In this example we ask which of 9 films that contain strontium has a surface energy of 0.83 J/m², within 0.03 J/m². The surface energy is calculated for one candidate at a time, using SevenNet-0+D3(BJ) in SevenNet.

Earlier calculations have already given the mean nearest-neighbour distance of every candidate. These values are collected in the following table.

```
candidate       crystal structure    film  mean nearest-neighbour distance (Å)
SrO(110)                rock salt   3.6 Å                                2.313
Sr2ZnBiP(010)              P2_1/m   8.9 Å                                2.610
SrTiO3(100)                I4/mcm  11.1 Å                                2.001
Sr2ZrTiO6(100)               I4/m  11.2 Å                                2.062
Sr3Ca2O5(010)                C2/m   5.2 Å                                2.362
Sr2TiSnO6(100)               I4/m   8.4 Å                                2.056
SrB6(110)                   Pm-3m   8.9 Å                                1.881
SrSnN2(100)                P4/nmm   4.0 Å                                2.154
Sr2HfSnO6(100)               I4/m  11.5 Å                                2.130
```

For films that contain strontium, earlier results suggest a simple rule: where the mean nearest-neighbour distance is larger, the surface energy is mostly lower. We let this rule guide the search.

Our starting candidate is Sr3Ca2O5(010), whose surface energy is found to be 1.57 J/m². Since the value is too high, the next candidate should have a larger mean nearest-neighbour distance. We take Sr2ZnBiP(010) (2.610 Å) and find 0.82 J/m². This crystal meets the target within the tolerance, which concludes the search.